Calculations with PET-OMat-S in UPET tell us at which thickness of a film with (11-20) faces the surface energy of TiSiC2 (P3m1) equals 1.79 J/m² within 0.01 J/m². Only the settings 4.9, 6.5, 8.1 and 9.7 Å are available for a run, and the search stays within them.

Starting at 8.1 Å, we find 1.77 J/m². The result lies below the target, and one run leaves the direction open. We therefore calculate at 4.9 Å and find 1.89 J/m². Since the results at 4.9 Å and 8.1 Å bracket the target, we try 6.5 Å, which lies between them, and obtain 1.79 J/m². The search ends here, since the result matches 1.79 J/m² within the tolerance.

We now gather the runs described so far into one table, keeping the order in which they are carried out.

```
thickness (Å)  surface energy (J/m²)
8.1                             1.77
4.9                             1.89
6.5                             1.79
```